Selection of films with (110) faces by surface energy

Calculations with PET-OMat-S+D3(BJ) in UPET are made, one candidate after another, to find which of 11 films with (110) faces reaches a surface energy of 2.344 J/m² within 0.080 J/m². Earlier calculations provide the mean nearest-neighbour distance for every candidate. These values are given in the following table.

```
candidate        crystal structure    film  mean nearest-neighbour distance (Å)
CsTlICl(110)                  P4mm   3.4 Å                                 3.16
BAs(110)               zinc blende  20.4 Å                                 2.05
HfSiO4(110)               I4_1/amd   7.0 Å                                 1.73
Hf2InPt2Sb(110)              I-42d   8.9 Å                                 2.69
In2AsP(110)                  I-42d  12.9 Å                                 2.57
ZnO(110)               zinc blende   4.9 Å                                 1.92
In2Ge2O7(110)                 C2/m  10.6 Å                                 1.84
LiPN2(110)                   I-42d   9.7 Å                                 1.71
CdSiBi2(110)                 I-42d   9.2 Å                                 2.73
CdSe(110)              zinc blende   6.6 Å                                 2.62
ZrPtSi(110)           half-Heusler   6.5 Å                                 2.53
```

Within films with (110) faces, earlier calculations show that a lower surface energy mostly accompanies a larger mean nearest-neighbour distance. Candidates are chosen with this in mind. The first calculation concerns HfSiO4(110), and the result is 1.566 J/m². As the result falls short of the target, the next candidate should have a smaller mean nearest-neighbour distance. LiPN2(110), with 1.71 Å, gives 2.393 J/m². This crystal is the one sought, and the search concludes after two runs.